We ask which of 10 films with (010) faces has an electron affinity of 2.04 eV, within 0.10 eV. We compute the electron affinity for one candidate at a time with optB88-vdW in CP2K. Before computing these properties, we relaxed each structure with PBEsol.

The table gives the band gap of the candidates, taken from earlier calculations.

| candidate | crystal structure | film | band gap (eV) |
|---|---|---|---|
| KCSN(010) | – | 13 Å, S at the surface | 4.10 |
| Ge2Sb2Te5(010) | Cm | 6.0 Å | 0.55 |
| K4C4S3N4O(010) | – | 13 Å, O at the surface | 4.18 |
| K4SeC4S3N4(010) | – | 13 Å, Se at the surface | 3.98 |
| PdSeS(010) | Pca2_1 | 5.7 Å | 0.85 |
| Y4InN5(010) | Immm | 7.3 Å | 0.85 |
| Sc2AlIn2N5(010) | Imm2 | 9.1 Å | 1.11 |
| Al2O3(010) | Pbcn | 9.6 Å | 2.54 |
| BaH2(010) | Pnma | 10.3 Å | 2.58 |
| LiGaS2(010) | Pna2_1 | 15.8 Å | 2.82 |

Earlier results for films with (010) faces show that a larger band gap mostly goes with a smaller electron affinity. This trend guides the choice of candidates.

1. The search begins with Ge2Sb2Te5(010). Its electron affinity is 3.87 eV.
2. The value lies above the target, so we move to a larger band gap. LiGaS2(010) has 2.82 eV and gives 3.77 eV.
3. Since the value is above the target, we try K4C4S3N4O(010), with a larger band gap of 4.18 eV. This gives 1.68 eV.
4. The last two results define a straight line. It meets the target at a band gap of roughly 3.95 eV. We take K4SeC4S3N4(010) (3.98 eV), the nearest candidate left, and obtain 2.05 eV.

This crystal is therefore the one sought, and the search ends.